The question addressed here is what biaxial strain in the (0001) plane gives Mg4Zn3O7 (R3m) a volume per atom of 9.281 Å³, to within 0.010 Å³. Each step is a calculation with rigid-ion Morse, carried out in LAMMPS 22 Jul 2025. The available settings are limited to -0.5, 0, +0.5 and +1 %.

Run 1 is at 0 % and gives 9.321 Å³.

It is known that stretching a crystal usually gives it more volume. As the value at this point was too high, -0.5 % was chosen next and returned 9.256 Å³.

Neither -0.5 % nor 0 % gives a result within the tolerance, although 9.281 Å³ lies between them. Of the two, -0.5 % is nearer, with 9.256 Å³. A linear estimate between the two results puts the target at about -0.31 %.